This memo tracks a search: for WSe2 (P6_3/mmc), what biaxial strain in the (0001) plane brings the in-plane stress to 3.40 GPa within 0.70 GPa? Each run uses PBE+D3(BJ) in GPAW 26.7.0. We can run the calculations at -3, -1.5, +1.5 and +3 % and at no other settings.

We start at -3 % and get -7.96 GPa.

So far the result is too low. We know that more stretching needs more tensile stress, so that points to -1.5 % as the next setting. It gives -3.74 GPa.

A straight line through the last two runs reaches the target at about +1.0 %. The nearest available setting is +1.5 %, which gives 3.33 GPa.

That result is within the tolerance, which wraps up the search after three runs.